This search covers 15 crystals of space group P3m1. The target is a volume per atom of 27.861 Å³, within 0.800 Å³, calculated with PBEsol in GPAW 26.7.0 for one candidate at a time.

For all candidates the mean atomic mass is known in advance, as listed here.

| candidate | mean atomic mass (u) |
|---|---|
| MgHg2Te2S | 118.8 |
| Hg2AsF | 123.8 |
| NbSi7C8 | 24.1 |
| Zn5SnS6 | 53.2 |
| MgHgS2 | 72.3 |
| Al2GaAs3 | 58.1 |
| PtRhRu2 | 125.0 |
| SiC5 | 14.7 |
| Cd3PbSeS3 | 89.9 |
| CoCuAgBi | 109.8 |
| GaInSb2 | 107.0 |
| Hf2Si3C5 | 50.1 |
| AlGaIn4As6 | 83.8 |
| Al4In2As3P3 | 54.6 |
| YScO3 | 36.4 |

For crystals of space group P3m1, previous results indicate that the volume per atom is mostly larger where the mean atomic mass is higher. Candidates are chosen accordingly.

1. The search begins with SiC5. Its volume per atom is calculated as 7.200 Å³.
2. As the value is below the target, MgHg2Te2S is tried next, having a higher mean atomic mass (118.8 u). It yields 30.752 Å³.
3. The last two results, joined by a straight line, point to a mean atomic mass near 106.0 u. The closest remaining candidate, GaInSb2 (107.0 u), gives 31.366 Å³.
4. The result for GaInSb2 does not follow the rule of thumb and lies further from the target. Factors other than the mean atomic mass must matter, so the search is continued. As the value is above the target, AlGaIn4As6 is tried next, having a lower mean atomic mass (83.8 u). It yields 26.326 Å³.
5. From a straight line through the last two points, a mean atomic mass of about 90.9 u is expected to meet the target. Cd3PbSeS3 comes closest at 89.9 u and gives 27.631 Å³.

The calculation for Cd3PbSeS3 gives 27.631 Å³, which meets the target after five runs.